**The effective hole mass of Si3GeO8 (C2/m) and the biaxial strain in the (010) plane that delivers it**

Our target is an effective hole mass of 1.237 mₑ for Si3GeO8 (C2/m), within 0.007 mₑ, and the setting to vary is the biaxial strain in the (010) plane. Each run is an r2SCAN calculation in VASP. The calculations can only be run at a fixed set of settings, however: -1, 0, +1 and +2 %.

At +1 %, the starting point, the result is 1.297 mₑ. Too high, then. Since one result says nothing about the direction of change, a further run follows at -1 %, producing 1.222 mₑ. The target lies between the results at -1 % and +1 %, so the next run is at 0 %, between the two. It gives 1.258 mₑ. No setting meets the target of 1.237 mₑ. It lies between the values for the adjacent settings -1 % and 0 %, and both fall outside the tolerance. -1 % comes closest, with 1.222 mₑ. A simple linear interpolation puts the crossing point at around -0.6 %.